The question for this entry: at which biaxial strain in the (001) plane does the density of ScTaSiGeO8 (I-4m2) reach 5.620 g/cm³, within 0.009 g/cm³? We answer it with r2SCAN calculations in VASP 6.6.1. Only 0, +0.8, +1.6 and +2.4 % are available as settings for a run.

At +1.6 % the result is 5.678 g/cm³. Our last value was too high, and since stretching a crystal usually lowers its density, we know where to look next. The run at +2.4 % gives 5.614 g/cm³. That meets the target of 5.620 g/cm³ within the tolerance, so no further runs are needed. By interpolation between the runs, 5.620 g/cm³ exactly corresponds to about +2.325 %.